For AlInAs2 (P-4m2), which share of As replaced by Si gives a lattice parameter c of 5.98 Å, within 0.01 Å? Each run is a PBE calculation in VASP. The set of possible settings is fixed. It consists of 0, 6.25, 12.5 and 25 %.

The first run is at 25 %. It gives 6.18 Å. The first run used a setting at one end of the range. Its result was too high. Only settings on one side remain. The next run uses 12.5 % and gives 6.03 Å. By a linear estimate the target lies near 8.3 %. The nearest setting available is 6.25 %. Result: 5.98 Å. The target was 5.98 Å. This result is within the tolerance, so the search ends.